Among 13 crystals that contain aluminium, I am looking for one with an elastic constant C11 of 135.4 GPa, within 10.0 GPa. I calculate the elastic constant C11 one candidate at a time with PET-OMat-S+D3(BJ) in UPET 0.3.1. I start from earlier calculations, which give the formation energy for every candidate:

<table>
<tr><th>candidate</th><th>formation energy (eV/atom)</th></tr>
<tr><td>AlGa2In3N6 (P3m1)</td><td>-0.40</td></tr>
<tr><td>Ti2AlNi2P (R3m)</td><td>-0.68</td></tr>
<tr><td>Al3Ga5Se8 (P3m1)</td><td>-0.60</td></tr>
<tr><td>Al4Ga2Sb4AsP (P3m1)</td><td>-0.16</td></tr>
<tr><td>GaAlSb2 (R3m)</td><td>-0.07</td></tr>
<tr><td>Al6GaP7 (I-4m2)</td><td>-0.55</td></tr>
<tr><td>AlGa2InTe4 (P3m1)</td><td>-0.29</td></tr>
<tr><td>Al4GaAs5 (R3m)</td><td>-0.39</td></tr>
<tr><td>Sc2AlInN4 (R-3m)</td><td>-1.30</td></tr>
<tr><td>AlGaIn2Sb4 (P-4m2)</td><td>-0.04</td></tr>
<tr><td>Sc2AlInN4 (P4/mmm)</td><td>-1.26</td></tr>
<tr><td>LiAl5S8 (F-43m)</td><td>-1.26</td></tr>
<tr><td>AlGa7As6P2 (R3)</td><td>-0.22</td></tr>
</table>

Earlier results for crystals that contain aluminium show that those with a higher formation energy mostly have a lower elastic constant C11, and I used this to guide my choice.

I started with Al6GaP7. Its elastic constant C11 comes out as 160.3 GPa. Above target, so the next candidate is Al4GaAs5, with a higher formation energy of -0.39 eV/atom. It gives 133.2 GPa. With this result, I have found the crystal I was looking for, after two runs.